Search over strain along [0001] under uniaxial stress for Li2SnN2 (P-3m1). Goal: minimum direct gap = 3.33 eV within 0.01 eV. Runs: HSE06@PBE, GPAW. Crystal structures were relaxed with PBEsol before these calculations. Runs are available only at 0, +0.5, +1 and +1.5 %.

Initial setting 0 %, result 3.36 eV. Result of the first run is above the target. That run already sat at the limit of the range, so the search can only move one way. +1 % gives 3.29 eV. Estimate by straight line: +0.43 %. Next run at +0.5 %: 3.33 eV. The result is close enough to 3.33 eV. Search ends.